# ZrHf3O8 (Cmmm): pressure required for a target volume per atom

For ZrHf3O8 (Cmmm), the aim is a volume per atom of 10.37 Å³, within 0.03 Å³, by adjusting the pressure. Each run is calculated with r2SCAN in VASP. No settings other than 0, 5, 10 and 15 GPa were accessible to the calculations.

The initial run at 0 GPa yields 10.72 Å³.

It is known that pressure lowers the volume per atom. As the current value is too high, the next run uses 10 GPa and gives 10.36 Å³.

This is close enough to the target, and two runs suffice.

Interpolation between the runs puts exactly 10.37 Å³ at about 9.72 GPa.